Our goal here: a mean nearest-neighbour distance of 2.6948 Å for Zr2Ni (I4/mcm), within 0.0010 Å, by choosing the right strain along [100] under uniaxial stress. All runs are done with PBE in VASP 6.6.1. The settings we are able to run are -4.5, -3, -1.5 and 0 %, and no others.

Our starting point is 0 %, with a result of 2.7147 Å. A value that is too high has to be corrected, and because stretching a crystal usually moves its atoms apart, the correction means going to −3 %. That run gives 2.6943 Å. That falls within the tolerance, so the search is finished. Between the runs, an interpolation puts exactly 2.6948 Å at roughly −2.93 %.